We want to find the share of As replaced by P at which CaAgAs (P-62m) has a density of 4.96 g/cm³, give or take 0.04 g/cm³. To get there, we run r2SCAN in VASP. The runs are limited to 0, 33.3, 66.7 and 100 %, with nothing in between.

At 0 %, the result is 5.76 g/cm³.

Too high on the first try, and that was at the end of the range, so there is nothing further in that direction. We go to 33.3 %, which comes out at 5.50 g/cm³.

The last step went the right way but not far enough, so we go further, to 66.7 %. That gives 5.24 g/cm³.

Right direction, not enough. Next we try 100 %, further along, and get 4.96 g/cm³.

This is close enough to 4.96 g/cm³, within the tolerance, so the search is done after four runs.